This search sought the strain along [110] under uniaxial stress giving AlSb (zinc blende) a density of 4.12 g/cm³, within 0.01 g/cm³. All runs used rSCAN with VASP. Runs were possible only at -3, -1.5, 0, +1.5 and +3 %.

At +1.5 %, the first run gave 4.15 g/cm³. It is known that stretching a crystal usually lowers its density. Because the current value was too high, +3 % was chosen next. It gave 4.12 g/cm³. The tolerance was met at this point, and the search for 4.12 g/cm³ was complete.